The aim is to find which of 9 crystals that contain silicon has an effective hole mass of 0.7 mₑ, within 0.1 mₑ. The effective hole mass is calculated for one candidate at a time with optB88-vdW in CP2K. All structures used here had previously been relaxed with r2SCAN.

The table below lists the minimum direct gap of each candidate, taken from earlier calculations.

| candidate | structure | minimum direct gap (eV) |
|---|---|---|
| ScGaSiGeO7 | P1 | 4.0 |
| SnSiO4 | P-42_1m | 2.3 |
| Si15Ge | Amm2 | 0.9 |
| TiSiC2 | P6_3mc | 1.1 |
| Si7Ge3 | I-4m2 | 0.6 |
| Si4GeSnN8 | Pm | 3.1 |
| Si7SnC8 | Cm | 1.9 |
| TiSi3O8 | P3m1 | 4.3 |
| ZrSiC2 | P6_3mc | 0.9 |

The choice was guided by earlier results for crystals that contain silicon, in which a larger minimum direct gap mostly comes with a larger effective hole mass.

For the first candidate, Si4GeSnN8, the result is 1.3 mₑ. The result is too high, so a crystal with a smaller minimum direct gap is chosen next: Si7SnC8, with 1.9 eV. It gives 0.7 mₑ. The result matches the target of 0.7 mₑ, so this is the crystal sought. The search took two runs.